We look for a crystal among 12 crystals of space group I-4m2 that contain sulfur with a band gap of 1.35 eV. A result within 0.07 eV counts. Each candidate is calculated on its own with HSE06@PBE in GPAW 26.7.0. Before these calculations, the structures had been relaxed with a different method, PBEsol. The mean atomic mass of each candidate is already known. It is listed below.

| candidate | mean atomic mass (u) |
|---|---|
| MgCd2S3 | 57.55 |
| MgZn2S3 | 41.87 |
| Zn2HgSe2S | 86.89 |
| MgZn2SeS2 | 49.69 |
| Zn8Te4SeS3 | 75.54 |
| LiZnInS2 | 50.25 |
| Zn2CdSe2S | 72.20 |
| Zn3SeS2 | 56.54 |
| MgHg2S3 | 86.94 |
| Cd3SeS2 | 80.05 |
| Cd2PbS3 | 88.03 |
| Zn2CdSeS2 | 64.38 |

Among crystals of space group I-4m2 that contain sulfur, a higher mean atomic mass mostly goes with a smaller band gap. This is known from earlier results. It guided my choice.

1. The search begins with Zn8Te4SeS3. Its band gap is 1.83 eV.
2. This is too high. So we pick a crystal with a higher mean atomic mass: Zn2HgSe2S, with 86.89 u. It gives 1.38 eV.

This is within the tolerance of the target. So this is the crystal we were looking for.